This record addresses the following question: at which biaxial strain in the (001) plane does the density of FeCoNiCu (Pmm2) reach 8.493 g/cm³, within 0.020 g/cm³? The answer is determined by calculations with CHGNet 0.3.0 in the chgnet package. The search is restricted to the computed settings, namely -1.5, 0, +1.5 and +3 %.

The first run, at 0 %, gives 8.740 g/cm³. As stretching a crystal usually lowers its density, and the value obtained so far was too high, the search continued with +3 %. The result was 8.502 g/cm³. The search therefore ends, having required two runs in total.